### Matching a target band gap within crystals with the zinc-blende structure

The search covers 9 crystals with the zinc-blende structure. The goal is a band gap of 2.7 eV within 0.1 eV, calculated for each candidate in turn with PW91 in FLEUR MaX-R8.1. You start from structures that were already relaxed with PBEsol. The table below lists the mean atomic mass of every candidate, which is already known.

```
candidate  mean atomic mass (u)
SiC                        20.0
BSb                        66.3
GaSb                       95.7
BN                         12.4
MgSe                       51.6
ZnO                        40.7
BP                         20.9
InP                        72.9
BAs                        42.9
```

We pick candidates with a simple rule that holds for crystals with the zinc-blende structure: a higher mean atomic mass usually comes with a smaller band gap. First you compute BN and get 4.5 eV. Too high, so you choose MgSe, whose mean atomic mass is higher at 51.6 u. The calculation gives 2.7 eV. The value is close enough to 2.7 eV, so this crystal is the answer.